The task was to find the pressure that brought the mean nearest-neighbour distance of Al2GaInO6 (R3) to 1.9185 Å, within 0.0008 Å. Each run was a MACE-MPA-0+D3(BJ) calculation done in MACE. We could only run calculations at 0, 2, 4 and 6 GPa, so we limited the search to these settings.

We began with a run at 0 GPa, which gave 1.9236 Å. At this point the value was too high. We knew that pressure usually brings the atoms closer together, so we chose 2 GPa as the next setting, on the side that this pointed to. It gave 1.9181 Å. This was within the tolerance, so the search stopped here.